For NaGaSi2O6 (C2/c), the strain along [100] under uniaxial stress is varied until the minimum direct gap reaches 4.183 eV within 0.007 eV. Each run is a PBE calculation in VASP. Results are available for 0, +0.75, +1.5 and +2.25 %, and nowhere in between.

First, at 0 %: 4.227 eV. With the first run at an extreme setting and a result above the target, there is no room to go further out. The search continues with +1.5 % and obtains 4.136 eV. Following a straight line through the last two points, the target should be reached near +0.73 %. At +0.75 %, the closest available setting, the result is 4.182 eV. That result is close enough to 4.183 eV, and the search stops after three runs.